**Dependence of the minimum direct gap of LiNbO3 (R3c) on the biaxial strain in the (10-10) plane**

This section determines the biaxial strain in the (10-10) plane that brings the minimum direct gap of LiNbO3 (R3c) to 3.34 eV, to within 0.01 eV, using PBEsol as implemented in ABINIT. Calculations are available only at the settings 0, +0.8, +1.6 and +2.4 %.

Starting at 0 %, the calculation produces 3.51 eV. First run: extreme setting, value too high. Only the settings on one side remain, so +1.6 % comes next. Result: 3.38 eV. A straight line fitted to the previous two runs crosses the target at about +2.09 %. The next calculation uses the closest available setting, +2.4 %, and yields 3.34 eV. This is close enough to the target of 3.34 eV, and the search stops.